### The mean nearest-neighbour distance of SiGe (Pmma) as a function of strain along [001] under uniaxial stress

We ask at which strain along [001] under uniaxial stress the mean nearest-neighbour distance of SiGe (Pmma) reaches 2.4087 Å, within 0.0007 Å. PBE calculations in VASP answer this. Calculations are available only at 0, +1.2, +2.4 and +3.6 %.

The search begins at 0 %, with a result of 2.4046 Å.

The current result is too low. It is known that stretching a crystal usually moves its atoms apart. The search therefore moves to +2.4 %, which gives 2.4141 Å.

Drawing a straight line through the last two results points to about +1.0 %. At the nearest setting, +1.2 %, the result is 2.4091 Å.

The tolerance is met, and the search ends here.